Search among crystals that contain carbon for a specified band gap

This memo reports a search among 10 crystals that contain carbon for one with a band gap of 3.196 eV, to within 0.200 eV. Candidates are calculated one after another with TASK using VASP 6.6.1. Prior to the calculations, each structure was relaxed with r2SCAN.

Listed below is the mean atomic mass of each candidate, known in advance.

```
candidate,structure,mean atomic mass (u)
Zr2Ti5C3N4,R3m,36.7
Ti3SiC2,P6_3/mmc,32.6
AgC2N3,Cmcm,29.0
Ca2C,antifluorite,30.7
Nb4MoCN4,P3m1,53.6
Al4CSN2,I-42m,22.5
Mg2C,antifluorite,20.2
CdCN2,R-3m,38.1
CN,Pnnm,13.0
CuCSN,P6_3mc,30.4
```

For crystals that contain carbon, earlier results link a higher mean atomic mass to a smaller band gap in most cases. The choice of candidates follows that trend. Ti3SiC2 was calculated first and gives 0.000 eV. Too low. Moving to a lower mean atomic mass, the next candidate is CN (13.0 u), which gives 4.212 eV. Linear estimate from the last two results: a mean atomic mass of about 17.7 u. The closest candidate left is Mg2C, at 20.2 u, which yields 1.349 eV. After three runs, the search ends without a candidate. The guiding rule and the data collected place the required mean atomic mass between 13.0 u and 20.2 u, and no remaining untried candidate lies there. Closest result: CN, with 4.212 eV.